# Finding the pressure at which NaBr2F (P4/mmm) reaches a target volume per atom

To answer at which pressure the volume per atom of NaBr2F (P4/mmm) reaches 20.79 Å³ within 0.05 Å³, runs with LDA in VASP are carried out. Within this work, runs are possible at 0, 0.5, 1 and 1.5 GPa and at no other settings.

The first run, at 0 GPa, gives 21.77 Å³. It is known that pressure lowers the volume per atom. With the present value too high, the next run therefore uses 0.5 GPa, which yields 21.42 Å³. Drawing a straight line through the last two results puts the target at about 1.40 GPa, so the next run is at 1.5 GPa, the nearest setting available. It gives 20.81 Å³. This meets the target: at 1.5 GPa, the result is 20.81 Å³, reached after three runs.